## Adjusting strain along [11-20] under uniaxial stress to set the volume per atom of GaInN2 (P3m1)

The question is at which strain along [11-20] under uniaxial stress the volume per atom of GaInN2 (P3m1) equals 13.32 Å³, to within 0.01 Å³. It is answered by PBEsol+D3(BJ) calculations carried out in GPAW 26.7.0. Runs are available only at the following settings: -1.5, -1, -0.5 and 0 %.

The initial calculation at -1 % yields 13.28 Å³. The current result is too low. It is known that stretching a crystal usually gives it more volume. Accordingly, 0 % is chosen next. Result: 13.34 Å³. A straight line through the two most recent results crosses the target at approximately -0.33 %. Calculated at -0.5 %: 13.31 Å³. This meets the target within the tolerance, which concludes the search.